Biaxial strain in the (111) plane and the minimum direct gap of InP (zinc blende)

The task is to find the biaxial strain in the (111) plane that brings the minimum direct gap of InP (zinc blende) to 0.464 eV. A deviation of up to 0.010 eV is accepted. We use PBEsol in VASP. We can compute results at -1.5, -0.75, 0, +0.75 and +1.5 %, and at no other setting.

First, a run at 0 %. It gives 0.566 eV. This is too high. One run does not show which way to go. So a second run is made at -0.75 %. It gives 0.591 eV. This moved away from the target. We turn to the other side, at +0.75 %. The result is 0.458 eV. This matches the target within the tolerance, so the search ends after three runs.